Among 15 crystals that contain phosphorus, is there one whose band gap comes to 2.14 eV, within 0.05 eV? The band gap of each candidate is worked out in turn, using G0W0@PBE in VASP 6.6.1. The structures used here come from an earlier relaxation with PBEsol, a different method from the one used for the values.

The table below gives the mean atomic mass, already known, for each of the candidates.

```
candidate          mean atomic mass (u)
Al3AsP2 (Cc)                      36.30
AlInP2 (R3m)                      50.94
Mg3AsP (Cmme)                     35.76
Ga4As3P (Cm)                      66.83
Ga2In2AsP3 (R3m)                  67.12
Al4Sb3P (P-4m2)                   63.02
Al5InAs4P2 (Pmm2)                 50.95
BPO4 (I-4)                        17.63
CaBe2P2 (P-3m1)                   24.01
AlGaIn2P4 (P3m1)                  56.28
RbAu3PI (P3m1)                   139.04
AlIn3AsP3 (P3m1)                  67.41
B3PN2 (I-4m2)                     15.24
Al4Sb2AsP (Pmm2)                  57.17
Li2Mg2AsP (P-4m2)                 28.06
```

Among crystals that contain phosphorus, a higher mean atomic mass has usually gone together with a smaller band gap. That pattern steers the search. We start with Al4Sb3P, which gives 1.38 eV. Too low, so we turn to a lower mean atomic mass, choosing Al5InAs4P2 (50.95 u), which gives 1.81 eV. A linear estimate from the two latest results places the target at about 41.69 u in mean atomic mass. Al3AsP2, at 36.30 u, is the closest remaining candidate, giving 2.17 eV. This is the crystal being sought, so the search ends here.